The question was at which pressure the elastic constant C11 of TiB2 (P6/mmm) reaches 659.4 GPa, within 3.0 GPa. I answered it with PET-OMAD-S calculations in UPET. The setup allows runs at 0, 2.5, 5 and 7.5 GPa, but not at any other setting.

The first run, at 0 GPa, gave 635.3 GPa.

After the first result came back too low at an end of the range, the search could only go one way. 5 GPa was next in line and returned 679.7 GPa.

From a linear estimate through the last two runs, the target should be at about 2.7 GPa. At 2.5 GPa, the nearest available setting, the result was 658.4 GPa.

This lands close enough to the target of 659.4 GPa, and the search ended after three runs.